Take YCuO2 (R-3m). Which share of Y replaced by In gives it a volume per atom of 13.640 Å³, to within 0.070 Å³? We'll find out by running PBEsol in VASP. Runs are possible at 0, 33.3, 66.7 and 100 %. That's the full list.

The first run is at 66.7 %, and it gives 14.182 Å³.

That's too high. One run doesn't tell us which way to go. So we try 33.3 % next. It gives 14.668 Å³.

The value went the wrong way. So we switch sides and run 100 %. That comes out at 13.686 Å³.

That is within the tolerance. We stop here.

The table below lists every run so far, in order.

| share replaced (%) | volume per atom (Å³) |
|---|---|
| 66.7 | 14.182 |
| 33.3 | 14.668 |
| 100 | 13.686 |